**Searching crystals of three elements for a target minimum direct gap**

Search over 11 crystals of three elements for a minimum direct gap of 0.809 eV, within 0.100 eV. One SCAN calculation per candidate, run in GPAW. The calculations used structures previously relaxed with r2SCAN+rVV10. Each candidate's mean atomic mass is known in advance, as follows:

```
candidate,structure,mean atomic mass (u)
MgSn5O6,P4mm,59.5
Ge4TeSe3,Pm,81.9
Ge2TeSe,Pmc2_1,88.0
Ge3SnO6,R3,43.3
AlB2N3,C2/m,15.1
GeSnO2,P4mm,55.8
HgGeS,P3m1,101.8
MgSn5Se6,P4mm,91.0
GeSnSe2,Pm,87.3
GeSnS2,P4mm,63.9
Si3SnO6,R3,29.9
```

Earlier results for crystals of three elements show that those with a higher mean atomic mass mostly have a smaller minimum direct gap. This guides the choice of the next candidate.

GeSnSe2 is calculated first and gives 1.017 eV. Above target. Next is MgSn5Se6, with a higher mean atomic mass of 91.0 u: 0.504 eV. The result is too low. Moving to a lower mean atomic mass, Ge2TeSe at 88.0 u gives 0.842 eV. Ge2TeSe meets the target with 0.842 eV.